## Finding a target formation energy among crystals that contain niobium

The target is a formation energy of -0.4209 eV/atom, with a tolerance of 0.0700 eV/atom. The candidates are 12 crystals that contain niobium. The formation energy comes from PBEsol calculations in the unnamed code, one crystal at a time. Earlier calculations provide these values of the mean nearest-neighbour distance:

```
candidate,structure,mean nearest-neighbour distance (Å)
NbNiSi4,R-3m,2.348
BaSrTiNbO6,P4/nmm,2.143
TaNbRuC,P-6m2,2.309
BaNbS3,P6_3/mmc,2.658
NbMnAlCo,F-43m,2.546
NbWSi2,Immm,2.545
Ta5Nb3C8,R-3m,2.216
NbCu2Ir,P4/mmm,2.620
Ti3NbN4,P4/mmm,2.095
NbW2,Fmmm,2.724
TiNbC2,I4_1/amd,2.167
TiNbCN,Pmm2,2.194
```

For crystals that contain niobium, the mean nearest-neighbour distance and the formation energy mostly rise together. Earlier results show this. The choice of the next candidate follows it.

The search starts with Ta5Nb3C8. The result is -0.6690 eV/atom. Below the target. The search turns to TaNbRuC, whose mean nearest-neighbour distance is 2.309 Å, a larger value. Its result is -0.4106 eV/atom. The crystal meets the target. No further candidates are needed.